Searching crystals that contain zirconium for a given extinction coefficient at 589 nm

Which of these 8 crystals that contain zirconium has an extinction coefficient at 589 nm of 0.784, within 0.100? We'll check them one by one, using PBEsol in GPAW 26.7.0. The table below shows the band gap for each candidate. We have these from earlier calculations.

| candidate | structure | band gap (eV) |
|---|---|---|
| ZrZnCuAgSe4 | I-4 | 0.82 |
| ZrN | rock salt | 0.00 |
| Zr3HfO8 | I-42m | 4.09 |
| Zr2HfTiN2 | Amm2 | 0.00 |
| ZrGeO3 | cubic perovskite | 1.40 |
| ZrSnPb2O6 | P4/mmm | 2.35 |
| Zr2TiTaN2 | Amm2 | 0.00 |
| ZrZnCu2Se4 | I-42m | 0.77 |

We look at earlier results for crystals that contain zirconium. Those with a larger band gap mostly show a lower extinction coefficient at 589 nm. So we choose with that in mind. The first run is ZrZnCu2Se4, and it gives 1.561. The value is too high, so we move to a larger band gap. We take ZrGeO3 (1.40 eV) and get 0.266. Draw a straight line through the last two results. Target at a band gap of about 1.15 eV. So we take ZrZnCuAgSe4, whose band gap is 0.82 eV. That gives 1.297. Here is where the search stands after three runs. Going by the results and the rule that guided us, the crystal we want should have a band gap between 0.82 eV and 1.40 eV. No candidate left to try sits in that window. The closest result was for ZrZnCuAgSe4, with 1.297.